At what pressure does Zr (bcc) reach a volume per atom of 22.50 Å³, within 0.02 Å³? To find out, I run calculations with PBE in ABINIT. Runs are possible only at the following settings: 0, 0.5, 1 and 1.5 GPa.

First run: at 0 GPa, the value is 22.87 Å³. So far the result is too high. It is known that pressure lowers the volume per atom. That points to 1 GPa as the next setting, and it gives 22.61 Å³. A straight line through the last two runs reaches the target at about 1.42 GPa. The nearest available setting is 1.5 GPa, which gives 22.49 Å³. That is close enough to the target of 22.50 Å³, and the search stops after three runs.